Goal: find one of 11 crystals of space group P-31m with a formation energy of −2.1049 eV/atom, within 0.0800 eV/atom. Candidates are calculated one by one with r2SCAN in VASP. The following table gives the known mean nearest-neighbour distance of the candidates. All values are from earlier calculations.

| candidate | mean nearest-neighbour distance (Å) |
|---|---|
| SrBi2Se6 | 2.7348 |
| CaZn5Te6 | 2.8916 |
| SrGeTeS6 | 2.5142 |
| BaW2O6 | 2.0563 |
| SrNi2O6 | 1.9056 |
| CaZnTe2 | 3.0195 |
| SrBi2O6 | 2.1680 |
| BaSb2O6 | 2.0776 |
| SrBi2S6 | 2.6684 |
| MgW2O6 | 1.9935 |
| CaAs2O6 | 1.8976 |

The search relies on a rule for crystals of space group P-31m. From earlier results, those with a larger mean nearest-neighbour distance mostly show a higher formation energy.

Candidate 1 is BaW2O6, with a result of −2.4259 eV/atom.

The result is below the target. Next is SrBi2O6, whose mean nearest-neighbour distance is larger, at 2.1680 Å. It gives −1.5217 eV/atom.

Linear estimate: a mean nearest-neighbour distance of about 2.0960 Å. Nearest remaining candidate: BaSb2O6 (2.0776 Å). Result: −2.1474 eV/atom.

The search is complete. This is the crystal it was looking for.